Among 12 crystals of space group P-31m, the one with a band gap of 1.7 eV, within 0.1 eV, is sought. The band gap is calculated for one candidate at a time with PBEsol in ABINIT. Earlier calculations provide the mean nearest-neighbour distance of every candidate, as summarised in the table below.

<table>
<tr><th>candidate</th><th>mean nearest-neighbour distance (Å)</th></tr>
<tr><td>PbAs2O6</td><td>1.9262</td></tr>
<tr><td>In2MoO6</td><td>1.9772</td></tr>
<tr><td>Al2MoO6</td><td>1.8975</td></tr>
<tr><td>SrBi2O6</td><td>2.1734</td></tr>
<tr><td>W2C</td><td>2.0941</td></tr>
<tr><td>Nb2PbO6</td><td>2.0470</td></tr>
<tr><td>La2MoO6</td><td>2.0377</td></tr>
<tr><td>SrSb2O6</td><td>2.0675</td></tr>
<tr><td>Y6O</td><td>2.4098</td></tr>
<tr><td>Tl2MoO6</td><td>1.9966</td></tr>
<tr><td>Sc6O</td><td>2.2154</td></tr>
<tr><td>Ti6O</td><td>2.0690</td></tr>
</table>

For crystals of space group P-31m, a larger mean nearest-neighbour distance has been found in earlier results to go mostly with a smaller band gap, and the selection was guided accordingly. For W2C, the first candidate, the band gap is calculated to be 0.0 eV. With the result below the target, Al2MoO6 is selected next for its smaller mean nearest-neighbour distance of 1.8975 Å. This yields 1.7 eV. As this value lies within the tolerance of the target, the search among the crystals was concluded with this candidate.